We determine the biaxial strain in the (110) plane at which the density of ScAlN2 (P4/mmm) reaches 4.338 g/cm³ to within 0.010 g/cm³, using LDA calculations in CP2K. Runs are available exclusively at -1.6, -0.8, 0, +0.8 and +1.6 %, and no intermediate settings were examined.

The search begins at 0 %, where the value is 4.288 g/cm³. The present value is too low. Because stretching a crystal usually lowers its density, the appropriate next setting is −1.6 %, and this yields 4.384 g/cm³.

A linear estimate based on the last two runs places the target near −0.83 %. The closest setting available is −0.8 %, which yields 4.336 g/cm³. The result agrees with 4.338 g/cm³ to within the tolerance, so the search ends here, after three runs in total.